At which biaxial strain in the (001) plane does the density of SrFeNO2 (P4/mmm) reach 5.101 g/cm³, to within 0.020 g/cm³? Calculations with SevenNet-0 in SevenNet 0.13.0 are used to find out. Runs are possible at -2, -1, 0, +1 and +2 % and at no other settings.

The first run, at 0 %, gives 5.258 g/cm³. As things stand the result is too high. We know that stretching a crystal usually lowers its density, and this points towards +2 %. That setting gives 5.066 g/cm³. The target lies between the results at 0 % and at +2 %, so the next run is at +1 %, between the two. It gives 5.159 g/cm³. The target of 5.101 g/cm³ lies between the results for +1 % and +2 %, which are neighbouring settings, yet neither result falls within the tolerance. The closer of the two is +2 %, with 5.066 g/cm³. A straight line between the two results reaches the target at about +1.6 %.